For Y2C3N6 (C2/m), the question is which biaxial strain in the (001) plane gives a minimum direct gap of 3.835 eV within 0.004 eV. It is answered with HSE06 calculations, run in the unnamed code. For this question the available settings are -2.4, -1.2, 0, +1.2 and +2.4 %. No other values can be computed.

The search starts at 0 %, with a result of 3.800 eV.

The value is too low, but one run alone does not show the direction. A run at +1.2 % follows and gives 3.823 eV.

That step was in the right direction but too small, and the next run is at +2.4 %. It yields 3.843 eV.

The target of 3.835 eV falls between the results for +1.2 % and +2.4 %, which are adjacent settings, and neither result is close enough. Of the two, +2.4 % comes nearest with 3.843 eV. Interpolating linearly, the target would be met at roughly +1.9 %.